## The mean nearest-neighbour distance of CaSe (rock salt) as a function of thickness of a film with (001) faces: locating the target

This part of the work searches over thickness of a film with (001) faces for CaSe (rock salt) until its mean nearest-neighbour distance matches 2.9400 Å to within 0.0008 Å, using PBE calculations in GPAW. The available settings are 8.9, 11.9, 14.9 and 17.9 Å, and nothing in between can be run.

At 11.9 Å, the starting point, the result is 2.9457 Å. Too high so far. To see which way the value moves, we ran a second point at 17.9 Å and got 2.9559 Å. The value moved away from the target, so the next run is on the other side, at 8.9 Å, giving 2.9405 Å. This meets the target of 2.9400 Å within the tolerance, and the search is finished.

All runs from this round are collected below, oldest first.

```
thickness (Å)  mean nearest-neighbour distance (Å)
11.9                                        2.9457
17.9                                        2.9559
8.9                                         2.9405
```